At which biaxial strain in the (001) plane does the mean nearest-neighbour distance of Si5Ge3 (Pmm2) come to 2.409 Å, within 0.002 Å? We answered this with PET-OMat-S calculations in UPET 0.3.1. Only 0, +1, +2 and +3 % are available as settings for the runs.

A first calculation at 0 % yields 2.399 Å. The current result is too low. Because stretching a crystal usually moves its atoms apart, the search moved to +2 %, which gave 2.420 Å. The linear estimate is +1.0 %. The nearest setting we can use is +1 %. It gives 2.410 Å. This meets the target within the tolerance. The search required three runs.